The question addressed was at what biaxial strain in the (010) plane the strain normal to the plane of Mg2As2O7 (C2/m) would be -1.333 %, with a tolerance of 0.300 %. It was answered by a series of PBE calculations in the unnamed plane-wave code. The calculations were restricted to -3, -1.5, +1.5 and +3 %, and no other settings were available.

The initial setting was -3 %, for which 3.210 % was obtained.

The current value was too high, and because a crystal that is stretched in a plane usually gets thinner across it, the search turned to the side this implied. At +1.5 % the result was -1.404 %. The value was within the tolerance, so the search concluded after two runs.